SiO2 (C222_1): the pressure required for a specified lattice parameter b

We searched for the pressure that brought the lattice parameter b of SiO2 (C222_1) to 8.7679 Å, within 0.0200 Å, using MACE-MPA-0 calculations performed with MACE. The grid of settings comprised 0, 1.5, 3 and 4.5 GPa only.

The initial setting was 0 GPa, giving 8.9148 Å.

Because pressure usually shortens the lattice parameters, and the result up to that point was too high, 1.5 GPa was chosen next. It gave 8.8058 Å.

Proceeding further in the same direction, to 3 GPa, gave 8.7168 Å.

Although the target of 8.7679 Å fell between the results of the adjacent settings 1.5 GPa and 3 GPa, neither was within the tolerance. The nearest result was 8.8058 Å, obtained with 1.5 GPa. Interpolating linearly gave an estimate of about 2.1 GPa for the target.